**The mean nearest-neighbour distance of crystals of space group Pmmm and the search for a target value**

Search over 9 crystals of space group Pmmm for a mean nearest-neighbour distance of 2.166 Å within 0.010 Å. Method: vdW-DF-C09 in SIESTA, one candidate per run. Each candidate's mean atomic mass is known beforehand and given below.

| candidate | mean atomic mass (u) |
|---|---|
| HfNb7N8 | 59 |
| ZrNb7N8 | 53 |
| Mg2ZnO3 | 27 |
| SrCaTiSnO6 | 39 |
| Al4CoNi2Ir | 60 |
| TiNb7N8 | 51 |
| Nb7MoN8 | 54 |
| CdCoO2 | 51 |
| InCuAgIr | 120 |

Earlier results for crystals of space group Pmmm show that those with a higher mean atomic mass mostly have a larger mean nearest-neighbour distance. This guides the choice.

Nb7MoN8 comes first and yields 2.187 Å. Too high. Next is TiNb7N8, whose mean atomic mass is lower (51 u). Result: 2.167 Å. So this crystal is the one sought.